Search among crystals that contain nitrogen for a specified mean nearest-neighbour distance

The aim was to find which of 11 crystals that contain nitrogen has a mean nearest-neighbour distance of 2.306 Å to within 0.010 Å. Candidates were calculated one after another with UPET at the PET-MAD-S 1.6 level. The candidates are listed below together with their known mean atomic mass.

| candidate | mean atomic mass (u) |
|---|---|
| ZnSnN2 (Ima2) | 53 |
| Al3Ga3P2N4 (Cm) | 34 |
| Y2ScIn3N6 (Pm) | 54 |
| YGa2InN4 (R3m) | 50 |
| Mg2GeSnN4 (Pc) | 37 |
| Hf4BN3 (Pm-3m) | 96 |
| AlBSbN (R3m) | 43 |
| YSc2In2N5 (R3m) | 48 |
| HfTaCN (P4/mmm) | 96 |
| AlGaAsN (R3m) | 46 |
| GaIn2AsN2 (P3m1) | 67 |

Candidates were selected with the help of earlier results for crystals that contain nitrogen, which show that a higher mean atomic mass mostly coincides with a larger mean nearest-neighbour distance.

The search was started with GaIn2AsN2, giving 2.150 Å. A crystal with a higher mean atomic mass was required, since the result was too low. For Hf4BN3, with 96 u, the calculation yielded 2.302 Å. Agreement within the tolerance was thereby obtained, and the search among the crystals was ended after two runs.